Which biaxial strain in the (001) plane gives Ta3Nb3Si4 (Amm2) an in-plane stress of 2.9 GPa? A result within 0.5 GPa counts as a hit. Runs are made with PET-OMat-S in UPET. Only a fixed set of settings is available. These are -1.6, -0.8, +0.8 and +1.6 %.

The first run is at -0.8 %. It gives -2.7 GPa. Our value is too low. It is known that more stretching needs more tensile stress. This points to +0.8 % as the next setting. With +0.8 %, the value is 2.6 GPa. The result agrees with 2.9 GPa within the tolerance. The search ends after two runs.